### Target mean nearest-neighbour distance of MnCl2 (R-3m): search over shear strain between [010] and [100]

Runs with rev-vdW-DF2 in VASP 6.6.1 determine at which shear strain between [010] and [100] the mean nearest-neighbour distance of MnCl2 (R-3m) comes to 2.513 Å, within 0.001 Å. No settings other than 0, +1.5, +3 and +4.5 % are available for runs.

The search starts at 0 %, with a result of 2.522 Å. The result of the first run, made at an end of the range, is too high. Only settings on one side are left, and +3 % comes next, giving 2.505 Å. The last two runs, joined by a straight line, put the target at about +1.6 %. The run at +1.5 %, nearest available, gives 2.514 Å. The result is within the tolerance, and the search stops.